The search concerns AlGa4Sb5 (R3m): which biaxial strain in the (11-20) plane gives an in-plane stress of -1.626 GPa, within 0.200 GPa? It is carried out with PET-MAD-S 1.6 in UPET 0.3.1. Runs can be performed at the following settings only: -1.6, -0.8, +0.8 and +1.6 %.

First, +1.6 % is tried, giving 1.562 GPa.

So far the result is too high. It is known that more stretching needs more tensile stress. The next setting was therefore +0.8 %, which gave 0.786 GPa.

A straight line through the two latest results meets the target at about -1.69 %. The setting -1.6 % is taken as nearest and gives -1.732 GPa.

The target is reached within the tolerance, and the search is stopped.

All runs described above are listed below in the order in which they were made.

```json
[
  {"strain (%)": 1.6, "in-plane stress (GPa)": 1.562},
  {"strain (%)": 0.8, "in-plane stress (GPa)": 0.786},
  {"strain (%)": -1.6, "in-plane stress (GPa)": -1.732}
]
```